Finding a crystal with a given volume per atom among crystals of four elements

The task is to find, among 15 crystals of four elements, a crystal whose volume per atom is 10.5 Å³. A deviation of 0.6 Å³ is allowed. The calculations use PET-OMat-S in UPET 0.3.1, one crystal after another. We start from the mean atomic mass, which is known for all candidates:

| candidate | structure | mean atomic mass (u) |
|---|---|---|
| ScAl2BiO6 | R3 | 40.4 |
| La2VAlO6 | P4/mmm | 45.2 |
| Ba2TiRuO6 | P4/mmm | 52.0 |
| TaAlPb2O6 | Pmm2 | 71.8 |
| YSc2In2N5 | R-3m | 47.8 |
| Nb4Co4SiGe3 | P-43m | 71.1 |
| AlGa5Sb4As2 | Cm | 84.4 |
| InAg4Sn2Sb | I4/mmm | 113.2 |
| Al2In3As3P2 | R3m | 68.5 |
| Ba2TiSnO6 | P4/mmm | 53.7 |
| LaYH6O6 | P-6 | 23.6 |
| TiWSi2Ge2 | F222 | 72.2 |
| VCo2Ir2Ge | P-6m2 | 104.3 |
| TaV2SiC2 | P3m1 | 55.8 |
| Ti2TaNbB8 | Pmmm | 38.0 |

What do earlier results tell us? For crystals of four elements, the volume per atom is mostly larger when the mean atomic mass is higher. We pick candidates with this in mind.

1. For TaAlPb2O6, the first candidate, we get 12.6 Å³.
2. Too high. We move to a lower mean atomic mass and choose Al2In3As3P2 (68.5 u). This gives 25.8 Å³.
3. The value for Al2In3As3P2 went away from the target. The mean atomic mass is clearly not the only factor. The search continues. We are too high. A crystal with a lower mean atomic mass should help. LaYH6O6 has 23.6 u and gives 9.6 Å³.
4. The value falls short of the target. Next is Ti2TaNbB8, with a higher mean atomic mass, namely 38.0 u. The calculation gives 8.9 Å³.
5. For Ti2TaNbB8 the value moved the wrong way. The rule of thumb fails here. The mean atomic mass alone does not decide the result. We continue. We are too low. A crystal with a higher mean atomic mass should help. La2VAlO6 has 45.2 u and gives 11.8 Å³.
6. By a linear estimate, the target needs a mean atomic mass of about 42.0 u. The nearest crystal left is ScAl2BiO6, with 40.4 u. Its value is 10.7 Å³.

So this is the crystal we wanted. The search took six runs.